I ask at which share of Zn replaced by Hg the mean nearest-neighbour distance of ZnSe (zinc blende) reaches 2.46 Å, within 0.01 Å, and answer this with revPBE+D3 calculations in SIESTA. The settings available to me were 0, 25, 50, 75 and 100 %, and I have no results in between.

At 75 %, the first calculation yields 2.52 Å. The value lies above the target. With only one point I cannot tell the direction, so I try 50 % next and obtain 2.49 Å.

The last two runs, joined by a straight line, put the target at roughly 25 %. At 25 %, the nearest available setting, I find 2.47 Å. This matches the target of 2.46 Å within the tolerance, so I stopped the search after three runs.